Selecting from films that contain hafnium by ionisation energy

Task: among 13 films that contain hafnium, find one whose ionisation energy is 8.081 eV, within 0.200 eV. The ionisation energy comes from PBE calculations in CP2K 2026.2, done one at a time. The band gap of each candidate is known from earlier calculations:

```
candidate,crystal structure,film,band gap (eV)
HfTiO4(100),P-42_1m,4.8 Å,3.6
HfSnS4(110),Imma,7.8 Å,0.8
SrHfCO(11-20),R3m,5.2 Å,0.5
SrHfO3(100),I4/mcm,5.8 Å,3.6
Hf3W2O10(001),–,"8 Å, W at the surface",0.4
Hf3Ti2O10(001),–,"8 Å, Ti at the surface",2.1
HfGeN2O(010),Cc,6.2 Å,1.9
HfSnO4(100),P-42_1m,7.3 Å,2.3
HfSi2O6(001),–,"8 Å, Hf at the surface",1.3
MgHf2IN3(110),P4/mmm,6.7 Å,0.3
HfSiO4(110),I4_1/amd,4.7 Å,4.0
BaHfS3(11-20),P3m1,4.4 Å,2.7
Sr2ZrHfO6(100),I4/m,8.7 Å,3.7
```

Among films that contain hafnium, a larger band gap mostly goes with a higher ionisation energy, according to earlier results. The search uses this as a guide.

For a start, HfSi2O6(001) is taken. Its ionisation energy is 2.573 eV.

Since the value is too low, HfSiO4(110) is chosen next for its larger band gap, 4.0 eV. It gives 7.989 eV.

That settles it: this is the crystal that was looked for.